# An effective electron mass to order: choosing from crystals of 5 elements

Which of 12 crystals of 5 elements has an effective electron mass of 0.264 mₑ, within 0.020 mₑ? I calculated the effective electron mass with GLLB-SC in GPAW, one candidate at a time. The structures themselves come from an earlier relaxation with PBE. Earlier calculations already give the band gap of each candidate, and I have collected them in the table below.

| candidate | band gap (eV) |
|---|---|
| HfSiGeSn3N8 (Pm) | 2.259 |
| Ge6Sn3Te3SeS5 (P31m) | 0.825 |
| NaLiTaNbO6 (R3) | 5.634 |
| MgSnPb4Se5S (Pm) | 0.595 |
| Ge6Sn3Te3Se2S4 (Cm) | 0.764 |
| Y3ZnTlAs2P2 (Cmm2) | 1.808 |
| SrTiSnPbO6 (R3m) | 5.029 |
| Li2CuTeS3I (Cm) | 2.180 |
| Mg3Zn3TeSe3S2 (P31m) | 2.864 |
| HfSiGe2N4O2 (P1) | 4.851 |
| MgZnCd2Te3Se (Pmm2) | 1.668 |
| HfSi2Ge2SnN8 (Pm) | 3.205 |

Earlier results for crystals of 5 elements show that those with a larger band gap mostly have a larger effective electron mass, and I used this to guide my choice.

I started with MgSnPb4Se5S, which gives 0.158 mₑ.

The result is below the target, so I picked Ge6Sn3Te3SeS5, whose band gap is larger at 0.825 eV. It gives 0.271 mₑ.

This is the crystal I was looking for, and the search ends after two runs.